WMoTe3S (Imm2): locating the biaxial strain in the (010) plane that yields a chosen band gap

Target for this series: a band gap of 0.464 eV for WMoTe3S (Imm2), within 0.008 eV, by adjusting the biaxial strain in the (010) plane. Calculations are done with r2SCAN in VASP. The structures used here are those obtained from a relaxation with rev-vdW-DF2. It should be recorded that runs were possible at -3, -2, -1 and 0 % and at no other settings.

A first calculation was made at 0 %. It gave 0.392 eV. Because the first run was made at the extreme setting and its result was too low, the search can proceed in one direction only. The run at -1 % followed and gave 0.468 eV. This result falls within the accepted tolerance around the target of 0.464 eV. No further setting was tested. Interpolation between the runs places exactly 0.464 eV near -0.95 %.